For GaB5P2N4 (Cm), the aim is a lattice parameter c of 8.8261 Å, within 0.0100 Å, and the pressure needed for it is sought through calculations with PET-OMAD-S+D3(BJ) in UPET. Runs could be performed at 0, 0.5, 1 and 2 GPa and at no other settings.

The first run, at 0 GPa, gives 8.9489 Å.

The value so far was too high. Since pressure usually shortens the lattice parameters, the next run moved to 1 GPa, which gave 8.8210 Å.

The result falls within the tolerance, which concluded the search.